# Si5Ge3Sn4 (Cm): adjusting biaxial strain in the (100) plane to reach a chosen mean nearest-neighbour distance

At which biaxial strain in the (100) plane does the mean nearest-neighbour distance of Si5Ge3Sn4 (Cm) come to 2.5300 Å, within 0.0010 Å? We answer this with SevenNet-l3i5 runs in SevenNet 0.13.0. The only settings we can calculate are 0, +1, +2 and +3 %.

Starting point +2 %. Result: 2.5205 Å.

We know that stretching a crystal usually moves its atoms apart. With the value too low, the next setting is +3 %, and it returns 2.5294 Å. That lies close enough to 2.5300 Å, and the search ends after two runs.